Finding the pressure that gives MgSnO2 (P4mm) a chosen band gap

This section describes how I searched for the pressure at which the band gap of MgSnO2 (P4mm) equals 0.67 eV within 0.04 eV, with calculations at the PBE+D3(BJ) level in Quantum ESPRESSO. Only 0, 2, 4 and 6 GPa can be used as settings.

At 0 GPa, the first calculation yields 1.48 eV. First run: an extreme setting, and the value is too high. There is nothing further out in that direction, so the search moves the other way. 2 GPa gives 1.16 eV. A straight line through the last two runs reaches the target at about 5.1 GPa. The nearest available setting is 6 GPa, which gives 0.68 eV. The value is within the tolerance, so the search was complete after three runs.